**A wanted mean nearest-neighbour distance for Ga2TeSe (P-6m2): finding the right pressure**

A value of the pressure is looked for at which the mean nearest-neighbour distance of Ga2TeSe (P-6m2) lies within 0.003 Å of 2.525 Å. The calculations are done in the unnamed code with rVV10. Calculations can be run only at the following settings: 0, 1, 2, 3 and 4 GPa.

To begin with, a calculation is made at 0 GPa. It gives 2.552 Å.

The result obtained so far is too high. This can be corrected by using the fact that pressure usually brings the atoms closer together. On that basis 1 GPa is chosen, giving 2.538 Å.

From the last two runs, a straight line gives about 1.9 GPa for the target. The closest available setting, 2 GPa, is chosen, and 2.525 Å is found.

The difference from the target, 2.525 Å, is now within the tolerance, so the search can be ended.